Target: volume per atom of La2ScAlO6 (P4/mmm) equal to 12.0 Å³ ± 0.1 Å³, varying the pressure. Method: PBE, run in VASP. Calculations are available only at the following settings: 0, 5, 10 and 20 GPa.

At 0 GPa the calculation yields 12.3 Å³.

It is known that pressure lowers the volume per atom. With the present value too high, the next run uses 5 GPa and gives 12.0 Å³.

The deviation from 12.0 Å³ is within the tolerance. The search is complete after two runs.